**Share of Ge replaced by Zr as a handle on the volume per atom of SiGe3O8 (P2/m)**

We look for the share of Ge replaced by Zr that gives SiGe3O8 (P2/m) a volume per atom of 8.9 Å³, within 0.1 Å³, using r2SCAN calculations in VASP 6.6.1. Keep in mind that calculations are possible at 0, 33.3, 66.7 and 100 % only.

A first calculation at 66.7 % yields 10.7 Å³. At this point the result is too high, but one run cannot show the direction. A second run at 33.3 % yields 9.8 Å³. Further along the same way, at 0 %, the result is 8.9 Å³. Since this is within the tolerance, no further runs are needed. In total the search took three runs.